This section locates the share of Cd replaced by Hg at which the calculated density of CdSe (wurtzite) equals 7.97 g/cm³, within 0.10 g/cm³. All runs use PBEsol in VASP 6.6.1. The accessible settings are restricted to 0, 16.7, 66.7, 83.3 and 100 %.

Starting from 0 %, the calculation gives 5.63 g/cm³. The opening run at the edge of the range produced a value that is too low. With one side excluded, the search continues at 66.7 %, which yields 7.22 g/cm³. A straight line through the last two runs reaches the target at about 98 %. The nearest available setting, 100 %, gives 7.99 g/cm³. The search is complete after three runs, since this value matches the target within the tolerance.